Calculations with PBEsol in VASP serve to establish the pressure at which LuPO4 (I4_1/amd) attains a minimum optical phonon frequency of 99.7 cm⁻¹, within 3.0 cm⁻¹. The available runs are restricted to the settings 0, 3, 6 and 12 GPa.

The first run, at 0 GPa, gives 112.5 cm⁻¹.

Because the initial run was made at the extreme setting and its value was too high, the search could continue in one direction only. At 6 GPa the value is 86.7 cm⁻¹.

The last two results, joined by a straight line, reach the target at roughly 3.0 GPa. At 3 GPa, the nearest available setting, the result is 100.3 cm⁻¹.

This meets the target within the tolerance, and the search is concluded.